The biaxial strain in the (111) plane required for Ge (diamond) to have a mean nearest-neighbour distance of 2.4823 Å, within a tolerance of 0.0020 Å, is found through a series of PBE calculations in ABINIT 10.8.3. Calculations are available only at the settings -1.6, -0.8, 0, +0.8 and +1.6 %.

At 0 %, the initial run gives 2.4956 Å. It is known that stretching a crystal usually moves its atoms apart. As the result so far is too high, the search moves to −1.6 %, where the value is 2.4689 Å. A linear estimate from the last two results places the target near −0.80 %. The closest setting available, −0.8 %, yields 2.4822 Å. This value lies within the tolerance of the target, so the search stops here.

The following table gives all runs in the order in which they were carried out.

| strain (%) | mean nearest-neighbour distance (Å) |
|---|---|
| 0 | 2.4956 |
| −1.6 | 2.4689 |
| −0.8 | 2.4822 |